## Tuning the mean nearest-neighbour distance of NbN (WC type) by biaxial strain in the (10-10) plane

To establish the biaxial strain in the (10-10) plane at which the mean nearest-neighbour distance of NbN (WC type) equaled 2.208 Å to within 0.002 Å, a series of PBE calculations was run in CP2K. Only the settings -2.4, -1.6, -0.8 and 0 % were available for the calculations.

The first run, at 0 %, gave 2.245 Å. The value obtained so far was too high. Since stretching a crystal usually moves its atoms apart, the search moved to −1.6 %, which gave 2.220 Å. Drawing a straight line through the last two points gave an estimate of about −2.37 %. The nearest available setting was −2.4 %, which gave 2.208 Å. With this value within the tolerance, the search ended.